The search concerned W3Si5Ge (Cm): at which share of W replaced by Mo would its lattice parameter c be 9.6559 Å, within 0.0020 Å? It was carried out with PET-OMAD-S in UPET 0.3.1. Calculations could be performed at 0, 33.3, 66.7 and 100 %, and at these settings alone.

At 66.7 %, the first calculation yielded 9.6429 Å. As the result lay below the target and the direction was not yet known, a second run was made at 33.3 %. This gave 9.6558 Å. Since the value was within the tolerance, the search concluded, having required two runs in all.